Aim of this experiment: find the strain along [11-20] under uniaxial stress that brings the density of SiC (P6_3mc) to 3.150 g/cm³ (tolerance 0.005 g/cm³). Method: LAK, as implemented in VASP. The runs can only be carried out at the following settings: -2, -1, 0, +1 and +2 %.

We start at 0 % and obtain 3.200 g/cm³. Known from physics: stretching a crystal usually lowers its density. With the current value too high, the search moves to +2 % and obtains 3.152 g/cm³. Since this value is within the tolerance, we stop here, after two runs.